### Band gap of FeSbO4 (Cmmm) as a function of strain along [010] under uniaxial stress

The question addressed here is which strain along [010] under uniaxial stress gives FeSbO4 (Cmmm) a band gap of 1.47 eV, with a tolerance of 0.01 eV. The answer is obtained from r2SCAN calculations in the unnamed plane-wave code. Calculations are available only at the following settings: -1.2, 0, +1.2 and +2.4 %.

At 0 %, the starting point, the calculation returns 1.55 eV. This is too high. Since a single run does not show in which direction to move, a second run is made at +1.2 %, giving 1.51 eV. Fitting a straight line to the two most recent runs gives an estimate of about +2.4 %. The nearest setting that can be used is +2.4 %, where the result is 1.47 eV. The result matches the target within the tolerance, and the workflow stops after three runs.

The following table records every run described above, in the order of execution.

```
strain (%)  band gap (eV)
0                    1.55
1.2                  1.51
2.4                  1.47
```